**Target minimum direct gap: a search across crystals of four elements**

To find which of 12 crystals of four elements has a minimum direct gap of 2.4 eV within 0.2 eV, I calculated the candidates one by one with PBE0@PBE in GPAW 26.7.0. Before these calculations, I relaxed all structures with PBEsol. I used the already known mean atomic masses of the candidates, collected in the following table.

```
candidate           mean atomic mass (u)
AlGa3In2P6 (Cm)                    54.30
RbBa2PCl2 (P-6m2)                  77.00
RbLiTa2O6 (R32)                    55.03
Na3CaYTe4 (P-43m)                  78.71
LaTaN2O (Fmmm)                     72.77
BaCaSb4O12 (P-31m)                 47.58
BaCaZr2O6 (P4/mmm)                 45.59
SrCaZr2O6 (Amm2)                   40.61
BaZrGa2O6 (R32)                    46.40
MgPbSeS (R3m)                      85.63
Al2GeSnO6 (R3)                     34.13
K2MgHfO4 (C2/m)                    43.12
```

I picked the next candidate using a trend seen in earlier results for crystals of four elements, where those with a higher mean atomic mass mostly have a smaller minimum direct gap.

For the first candidate, AlGa3In2P6, the calculation gives 2.7 eV.

Since the result exceeds the target, the next candidate has a higher mean atomic mass. I took RbLiTa2O6 (55.03 u) and obtained 4.8 eV.

The result of RbLiTa2O6 departs from the expected trend and moves away from the target, so more than the mean atomic mass is involved. The search went on. To bring the result down, I turned to Na3CaYTe4, which has a higher mean atomic mass of 78.71 u. Its result is 4.1 eV.

To bring the result down, I turned to MgPbSeS, which has a higher mean atomic mass of 85.63 u. Its result is 2.3 eV.

This crystal is therefore the one I was looking for.